Screening crystals that contain copper for a crystal with a given Fermi velocity

The task is to find, among 9 crystals that contain copper, one whose Fermi velocity is 8.57 ×10⁵ m/s, within 0.30 ×10⁵ m/s. Candidates are calculated one after another with PBE in GPAW. From earlier calculations, the volume per atom of each candidate is already known:

| candidate | volume per atom (Å³) |
|---|---|
| CuRu (P4/mmm) | 13.14 |
| FeCu3 (Cu3Au type) | 12.24 |
| MgCuPCl (Pmm2) | 22.85 |
| CuRh (Cmmm) | 13.50 |
| TiCoNiCu (P4mm) | 12.26 |
| Al2CuAg (P3m1) | 15.64 |
| AlCu3 (P4/mmm) | 12.64 |
| Cu2AuSn (Heusler) | 16.40 |
| Mg2CuAg (P4/mmm) | 17.12 |

For crystals that contain copper, earlier results show that the Fermi velocity is mostly higher where the volume per atom is larger. We let this guide the search.

For Mg2CuAg, the first crystal calculated, the Fermi velocity is 11.16 ×10⁵ m/s. The value is above the target. A smaller volume per atom is therefore sought, and Al2CuAg (15.64 Å³) is calculated next, giving 8.58 ×10⁵ m/s. This crystal meets the target, and the search ends after two runs.